Finding the biaxial strain in the (001) plane at which Mo (bcc) reaches a set volume per atom

This search looks for the biaxial strain in the (001) plane that gives Mo (bcc) a volume per atom of 15.784 Å³, within 0.020 Å³. All runs use EAM in LAMMPS 22 Jul 2025. The available settings are -0.75, 0, +0.75 and +1.5 %. No others can be run.

Starting point: 0 %. Result: 15.630 Å³.

Current value: too low. Since stretching a crystal usually gives it more volume, the search moves toward +1.5 %. The run at +1.5 % gives 15.934 Å³.

By a straight line through the last two results, the target lies near +0.76 %. +0.75 % is the closest setting available. It yields 15.781 Å³.

This is close enough. The search is complete after three runs.